The aim of this part of the work was to locate the strain along [0001] under uniaxial stress for which the volume per atom of ZnS (wurtzite) equals 19.619 Å³ within a tolerance of 0.010 Å³. The calculations were carried out with PET-OMat-S+D3(BJ) in UPET. Since runs are possible only at 0, +0.75, +1.5 and +2.25 %, the answer is restricted to these values.

The search started from 0 %, which gives a value of 19.477 Å³. It is known that stretching a crystal usually gives it more volume. As the current result was too low, this pointed to +0.75 % as the next setting, and the run there gave 19.545 Å³. Drawing a straight line through the last two points suggests that the target is reached at roughly +1.57 %. At the nearest available setting, +1.5 %, the calculation yields 19.622 Å³. The result is thus within the tolerance, and the search concluded after three runs in total.

The table below lists all of the runs described above in the order in which they were performed.

| strain (%) | volume per atom (Å³) |
|---|---|
| 0 | 19.477 |
| 0.75 | 19.545 |
| 1.5 | 19.622 |